We vary the biaxial strain in the (001) plane for ZrSiO4 (I4_1/amd). The goal is a strain normal to the plane of 0.56 %, within 0.10 %. The calculations use PBEsol in VASP. Settings in between cannot be run. The allowed settings are -1.5, -0.75, +0.75 and +1.5 %.

We begin with -1.5 %. This gives 1.04 %. So far the result is too high. Since a crystal that is stretched in a plane usually gets thinner across it, we move to +0.75 %. The result is -0.47 %. The last two runs give a linear estimate of about -0.78 %. The nearest available setting is -0.75 %. There we get 0.50 %. The tolerance is met. The search took three runs in total.